For AlRu (CsCl type), which biaxial strain in the (001) plane gives a mean nearest-neighbour distance of 2.601 Å, within 0.002 Å? I find out by running CHGNet 0.3.0 calculations in the chgnet package. I can only run the calculations at -3, -1.5, 0, +1.5 and +3 %, so the answer must be picked from these settings.

The first calculation is at -1.5 %. It gives 2.588 Å. The current result is too low. I use the fact that stretching a crystal usually moves its atoms apart to choose the side, and run +1.5 %. The result is 2.608 Å. Drawing a straight line through the last two results, I expect the target near +0.4 %. I run the closest available setting, 0 %, and get 2.597 Å. No setting reaches the target within the tolerance. The neighbouring settings 0 % and +1.5 % give results on either side of 2.601 Å, but neither is close enough. The closest is 0 %, with 2.597 Å. A straight line between the two results reaches 2.601 Å at about +0.5 %.